The question was at which biaxial strain in the plane normal to [001] the band gap of Ga2O3 (corundum) reaches 4.06 eV, to within 0.04 eV. I've tried to answer it with r2SCAN calculations in the unnamed code. I should mention that I'm limited to -4.63, -2.75, 0 and +1.05 %, and runs at any other setting aren't possible.

The first run, at 0 %, gave 3.55 eV. Since the result is below the target and one run says nothing about the direction, I ran a second calculation at +1.05 %, which came to 3.37 eV.

A linear estimate from the last two points puts the target at roughly -3.0 %, so the next run was at -2.75 %, the closest available setting, giving 3.92 eV. Since the value moved towards the target without reaching it, I carried on in the same direction to -4.63 %, which gave 4.07 eV. That falls within the tolerance, so no further runs were needed.